The question is at which biaxial strain in the (10-10) plane the mean nearest-neighbour distance of SrGaGeH (P3m1) reaches 2.110 Å, within 0.001 Å. I approached it with r2SCAN calculations in GPAW 26.7.0. The available settings are limited to -2, -1, 0, +1 and +2 %, so the answer has to be taken from among these.

At −1 %, the calculation gives 2.119 Å.

Because stretching a crystal usually moves its atoms apart, and the current value is too high, the appropriate next step is −2 %. The run there gives 2.110 Å.

This meets the target within the tolerance. The search is complete after two runs.